**ZnSe (zinc blende): solving for the biaxial strain in the (001) plane at a wanted mean nearest-neighbour distance**

Target: mean nearest-neighbour distance of ZnSe (zinc blende) equal to 2.489 Å within 0.001 Å, varying biaxial strain in the (001) plane. Method PET-OMat-S, code UPET. Only -1, -0.5, 0, +0.5 and +1 % can be run, and nothing in between.

Starting at 0 % gives 2.485 Å.

The value so far is too low. Since stretching a crystal usually moves its atoms apart, the next setting to try is +1 %, which gives 2.493 Å.

The last two runs, joined by a straight line, reach the target at roughly +0.50 %. At +0.5 %, the nearest possible setting, the result is 2.489 Å.

That is close enough to 2.489 Å to be within the tolerance, so no further runs are needed.